We search 15 crystals of three elements for one with a volume per atom of 32.6 Å³ (to within 0.8 Å³), calculating candidates one by one with vdW-DF3-opt2 in Quantum ESPRESSO. For all candidates, the mean atomic mass is known in advance:

| candidate | structure | mean atomic mass (u) |
|---|---|---|
| Cd2SeS | I-42d | 84.0 |
| Sr2SiO4 | I4/mmm | 38.2 |
| MgZnS2 | P-4m2 | 38.5 |
| In2TeSe | Cm | 109.1 |
| NaGaS2 | I-42d | 39.2 |
| SrRu2O6 | P-31m | 42.9 |
| Ti3TaCu2 | P4/mmm | 75.3 |
| AgGaS2 | I-42d | 60.4 |
| Zn2CdSe3 | Imm2 | 80.0 |
| HfTi3Ge2 | I4mm | 77.9 |
| LaSO | Cmce | 62.3 |
| Pb3Te2Se | P-3m1 | 159.3 |
| B2AsN | P-4m2 | 27.6 |
| Ga4AsP3 | P-43m | 55.8 |
| MgGa2Se4 | R-3m | 68.5 |

Since earlier results for crystals of three elements mostly pair a higher mean atomic mass with a larger volume per atom, we choose candidates accordingly. Ti3TaCu2 comes first, and its volume per atom is 15.1 Å³. The result is below the target. Next is Pb3Te2Se, with a higher mean atomic mass of 159.3 u, giving 32.6 Å³. That matches the target of 32.6 Å³, so this is the crystal sought.